The shear modulus of crystals that contain barium: a search for a target value

Among 13 crystals that contain barium, which one has a shear modulus of 82.97 GPa, within 3.00 GPa? To answer this, we calculate the shear modulus with MACE-MPA-0+D3(BJ) in MACE, one candidate after another.

Earlier calculations give the formation energy for every candidate. The following table lists them.

| candidate | formation energy (eV/atom) |
|---|---|
| BaSrZrPdO6 (F-43m) | −2.531 |
| BaZrO3 (cubic perovskite) | −3.467 |
| BaZr2PbO6 (Fm-3m) | −3.034 |
| Ba2HfTiO6 (P4/mmm) | −3.459 |
| BaCaTi2O6 (P4mm) | −3.311 |
| Ba3Sn2O7 (I4/mmm) | −2.542 |
| BaYbPCl (R3m) | −1.795 |
| BaTiO3 (cubic perovskite) | −3.314 |
| Ba2SrZrTi2O9 (P-3m1) | −3.374 |
| Ba4Zr3HfO12 (Im-3m) | −3.505 |
| BaZr2PbO6 (Amm2) | −3.061 |
| BaSrTeO (P4/mmm) | −1.832 |
| Ba2CaTi3O9 (Cmmm) | −3.309 |

For crystals that contain barium, earlier results indicate that the formation energy and the shear modulus tend to move in opposite directions. This informs which candidate to try.

1. The search starts with Ba4Zr3HfO12, which gives 92.00 GPa.
2. Too high. We move to a higher formation energy and select BaTiO3, with −3.314 eV/atom. There the value is 111.54 GPa.
3. Against expectation, BaTiO3 moved away from the target. The formation energy is a useful guide, but not a complete one. We proceed. To bring the value down, the next candidate should have a higher formation energy. The choice is Ba3Sn2O7, at −2.542 eV/atom, which gives 63.82 GPa.
4. Drawing a straight line through the last two points, we expect the target at a formation energy of roughly −2.852 eV/atom. We take BaZr2PbO6 (Fm-3m) (−3.034 eV/atom), the nearest remaining. The result is 83.63 GPa.

With this result the target is met. The search ends here.